This entry records a search for the strain along [001] under uniaxial stress at which ZrTi3N4 (Pm-3m) attains a uniaxial stress of −8.6 GPa to within 1.0 GPa, using PBEsol in VASP. For this question the available runs cover -2, -1, +1 and +2 % only.

A first calculation at +1 % returns 4.6 GPa. So far the result is too high. It is known that more stretching needs more tensile stress, so −2 % is the natural next step, and it gives −11.4 GPa. Since the target falls between the values found at −2 % and at +1 %, −1 % is tried next. It gives −5.1 GPa. Although −2 % and −1 % are adjacent settings whose results enclose the target of −8.6 GPa, neither falls within the tolerance, so the search finds no match. Of the two, −2 % comes closest at −11.4 GPa. A linear interpolation between them suggests the target would be reached near −1.6 %.